Target: a minimum direct gap of 2.229 eV, within 0.300 eV, among 11 crystals of two elements. Each candidate is calculated separately with RPBE in Elk. The calculations used structures previously relaxed with PBEsol.

Known mean atomic mass of the candidates:

| candidate | mean atomic mass (u) |
|---|---|
| TlCl (CsCl type) | 120 |
| InP (zinc blende) | 73 |
| CaCl2 (fluorite) | 37 |
| ZnSe (zinc blende) | 72 |
| LiH (rock salt) | 4 |
| TlBr (CsCl type) | 142 |
| BeO (wurtzite) | 13 |
| MgSe (zinc blende) | 52 |
| CrSi2 (P6_222) | 36 |
| BaS (P6_3/mmc) | 85 |
| MgF2 (rutile) | 21 |

Among crystals of two elements, a higher mean atomic mass mostly goes with a smaller minimum direct gap, according to earlier results. The choice of the next candidate follows this trend. The first candidate is MgF2. Its minimum direct gap comes out as 7.414 eV. The result is too high. TlCl, with a higher mean atomic mass of 120 u, follows and gives 2.072 eV. This meets the target within the tolerance, and the search among the crystals ends here.